One at a time, candidates from 13 crystals that contain lanthanum are calculated with PBEsol in VASP 6.6.1, until one shows an elastic constant C12 of 146 GPa within 4 GPa. The following values of formation energy come from earlier calculations on the candidates.

| candidate | structure | formation energy (eV/atom) |
|---|---|---|
| LaMg7 | P4/mmm | -0.035 |
| LaAl2BiO6 | Fm-3m | -2.805 |
| LaN | P6_3/mmc | -1.363 |
| LaIrSi3 | I4mm | -0.920 |
| KLaHfO4 | P4/nmm | -3.205 |
| La2SeO2 | P-3m1 | -3.175 |
| LaTeF | P4/nmm | -2.733 |
| LaYO3 | P3m1 | -3.562 |
| LaSc2S4I | P4/mmm | -1.810 |
| LaCuO2 | P6_3/mmc | -2.358 |
| La2Bi | I4/mmm | -0.780 |
| NaLi2LaP2 | P-3m1 | -0.933 |
| LaMg3 | Fm-3m | -0.129 |

Among crystals that contain lanthanum, a higher formation energy has mostly gone with a lower elastic constant C12 in earlier results, and the search uses this as a guide.

1. The search starts with LaAl2BiO6, whose elastic constant C12 comes out as 135 GPa.
2. The value falls short of the target. Next is La2SeO2, which has a lower formation energy (-3.175 eV/atom), and it gives 74 GPa.
3. The result for La2SeO2 does not follow the rule of thumb and lies further from the target. Other factors besides the formation energy play a part, and the search goes on. To bring the value up, a crystal with a lower formation energy is chosen: LaYO3, at -3.562 eV/atom. It gives 145 GPa.

This crystal is the one that was looked for, so the search ends after three runs.